# Determination of the strain along [0001] under uniaxial stress at which AlIn2N3 (P-3m1) attains a target elastic constant C33

It was to be determined at which strain along [0001] under uniaxial stress the elastic constant C33 of AlIn2N3 (P-3m1) comes to 426.9 GPa within 1.0 GPa. Calculations were performed with Quantum ESPRESSO at the PBEsol level. Only the settings -2.4, -1.2, 0, +1.2 and +2.4 % can be used for the runs.

The search was started at 0 %. The result was 421.5 GPa. With the value below the target and only one run available, a second point was required. At -1.2 %, 427.0 GPa was obtained. This lies within the tolerance, and the search is ended. An exact value of 426.9 GPa would, by interpolation between the runs, correspond to about -1.18 %.